Calculations with SevenNet-0 in SevenNet were used to find, among 10 crystals of space group R3m, one whose transverse speed of sound is 2.59 km/s, within 0.09 km/s. One candidate was calculated at a time. Earlier calculations have already provided the volume per atom of every candidate. These values are listed here:

```json
[
  {"candidate": "ZrHfGe2O6", "volume per atom (Å³)": 14.59},
  {"candidate": "MgInAsSe", "volume per atom (Å³)": 28.45},
  {"candidate": "ZrTaSiC", "volume per atom (Å³)": 15.12},
  {"candidate": "Zn3AlGaO6", "volume per atom (Å³)": 11.24},
  {"candidate": "YAlO3", "volume per atom (Å³)": 12.13},
  {"candidate": "Hf2Ti2VN5", "volume per atom (Å³)": 10.37},
  {"candidate": "In4CdSb4S", "volume per atom (Å³)": 34.59},
  {"candidate": "SiGe4SnN8", "volume per atom (Å³)": 10.51},
  {"candidate": "Ga5SbP2N2", "volume per atom (Å³)": 18.88},
  {"candidate": "ZrHfSeC", "volume per atom (Å³)": 16.39}
]
```

For crystals of space group R3m, a larger volume per atom has been found in earlier results to go mostly with a lower transverse speed of sound. The choice was guided by this.

For SiGe4SnN8, the first candidate, the transverse speed of sound came out as 4.33 km/s. To bring the result down, MgInAsSe was taken next, as its volume per atom of 28.45 Å³ is larger. It gave 2.04 km/s. Too low a result was obtained, and the next candidate, Ga5SbP2N2, was picked for its smaller volume per atom of 18.88 Å³. Its result is 1.77 km/s. Against the rule of thumb, Ga5SbP2N2 took the result further from the target. Evidently the volume per atom is not the only thing that matters, and the search went on. To bring the result up, Zn3AlGaO6 was taken next, as its volume per atom of 11.24 Å³ is smaller. It gave 2.92 km/s. By a linear estimate through the last two results, the target lies at a volume per atom of about 13.43 Å³. Among the remaining candidates, ZrHfGe2O6 is closest, at 14.59 Å³, and gave 2.54 km/s. This crystal is therefore the one that was looked for, and the search was ended there.